## Tuning the mean nearest-neighbour distance of NiAs (NiAs type) by biaxial strain in the (0001) plane

This section finds, by r2SCAN calculations in the unnamed plane-wave code, the biaxial strain in the (0001) plane at which the mean nearest-neighbour distance of NiAs (NiAs type) comes within 0.0020 Å of 2.4046 Å. Calculations are available only at -2, -1, 0, +1 and +2 %.

The search begins at 0 % with a result of 2.4278 Å.

It is known that stretching a crystal usually moves its atoms apart. As the value so far is too high, the search continued with -1 %. The result was 2.4160 Å.

By a linear estimate from the two latest runs, the target lies at about -2.0 %. The run is made at -2 %, the nearest possible setting, and gives 2.4052 Å.

The deviation from the target 2.4046 Å is within the tolerance, so the search stops here.